Search over share of Si replaced by Hf for a target band gap of TiSi3O8 (Immm)

For TiSi3O8 (Immm), the share of Si replaced by Hf is varied until the band gap comes to 2.25 eV within 0.04 eV. Method: PBE, program: CP2K. Relaxation of the structures had been done with PBEsol in advance. The available settings are limited to 0, 33.3, 66.7 and 100 %.

At 33.3 %, 1.83 eV is obtained. Result too low. A second setting, 100 %, is tested to fix the direction. It gives 2.57 eV. By a straight line through the two latest results, the target lies at about 71 %. The run at 66.7 %, nearest to it, gives 2.26 eV. The result lies within the tolerance of the target, so the search was ended after three runs.